### A search over strain along [0001] under uniaxial stress for a target band gap in ZnS (wurtzite)

The question is at which strain along [0001] under uniaxial stress the band gap of ZnS (wurtzite) reaches 3.260 eV, within 0.010 eV. We answer it with G0W0@PBEsol calculations in VASP. The calculations used structures that had first been relaxed with PBEsol. The runs can only be carried out at the following settings: 0, +0.75, +1.5 and +2.25 %.

The first run, at 0 %, gives 3.397 eV. Because the opening run was made at an extreme setting and already gave a value that is too high, the search can only move in one direction. We continue with +0.75 %, which yields 3.346 eV. The last two runs, joined by a straight line, point to roughly +2.01 %. At +2.25 %, the nearest setting available, the result is 3.233 eV. The target lies between the results at +0.75 % and +2.25 %, so we try +1.5 %, which lies between them. It gives 3.292 eV. Between +1.5 % and +2.25 % there is no further setting to try. Their results bracket the target of 3.260 eV, but neither lies within the tolerance, so the search stops here. We report +2.25 % as the closest, with 3.233 eV, and note that a linear interpolation places the target at about +1.91 %.